Density screening of crystals of the NiAs type against a target value

Which of 15 crystals of the NiAs type has a density of 8.07 g/cm³, within 0.40 g/cm³? To answer this, candidates are calculated one after another using PBEsol in the unnamed plane-wave code.

For each candidate, the mean atomic mass is available in advance, as follows.

```
candidate  mean atomic mass (u)
IrPb                      199.7
AuPb                      202.1
WN                         98.9
AuBi                      203.0
TiO                        31.9
PtBi                      202.0
MgSe                       51.6
PtTe                      161.3
LuSe                      127.0
NbAs                       83.9
VSe                        65.0
PdTe                      117.0
CuSn                       91.1
HfTe                      153.0
CoTe                       93.3
```

Previous results show a tendency, within crystals of the NiAs type, for a higher mean atomic mass to go with a higher density. This informs the order in which candidates are examined.

Starting with AuPb gives a density of 13.53 g/cm³. Since the result is above the target, PdTe is chosen next for its lower mean atomic mass of 117.0 u. Its result is 9.25 g/cm³. A straight line through the two most recent results gives an estimated mean atomic mass of 93.5 u for the target. CoTe, whose mean atomic mass of 93.3 u is the nearest available, gives 9.27 g/cm³. CoTe does not follow the expected trend: its result is further from the target. The mean atomic mass alone is therefore not a reliable guide, and the search carries on. Since the result is above the target, NbAs is chosen next for its lower mean atomic mass of 83.9 u. Its result is 8.05 g/cm³. This meets the target of 8.07 g/cm³ to within tolerance, and the search among the crystals ends.